# A search of crystals that contain germanium for a given density

We look for a density of 5.88 g/cm³, within 0.20 g/cm³, among 13 crystals that contain germanium. Each candidate gets its own PBEsol calculation in VASP 6.6.1.

Each candidate's mean atomic mass is already available. The table shows it:

| candidate | structure | mean atomic mass (u) |
|---|---|---|
| LaCoGe2 | Cmcm | 85.8 |
| Pd4SiGe3 | P2_1/m | 84.0 |
| Ge2TeS3 | R-3m | 61.5 |
| Si18GeSn | Cm | 34.8 |
| Ge2PbS3 | Immm | 74.8 |
| ScVSiGe | Pmc2_1 | 49.2 |
| NdCo2Ge2 | I4/mmm | 81.5 |
| GeSn5C4 | R3m | 71.4 |
| GeSnP2 | I-42d | 63.3 |
| Ca6SiGeO2 | Imm2 | 37.3 |
| HfGe3O8 | P2 | 43.7 |
| HgGeO3 | C2/m | 64.2 |
| GeSn3Se2S6 | P1 | 64.9 |

For crystals that contain germanium, mean atomic mass and density mostly rise together in earlier results. A higher mean atomic mass thus points to a higher density. This rule is limited to crystals that contain germanium.

1. Si18GeSn is calculated first and gives 2.78 g/cm³.
2. The result is below the target, so we pick a crystal with a higher mean atomic mass. This is Ge2TeS3, with 61.5 u. It yields 4.82 g/cm³.
3. By a linear estimate, the target corresponds to a mean atomic mass of about 75.4 u. Among those left, Ge2PbS3 (74.8 u) is closest. The calculation gives 5.82 g/cm³.

Its result meets the target of 5.88 g/cm³. This crystal is the answer.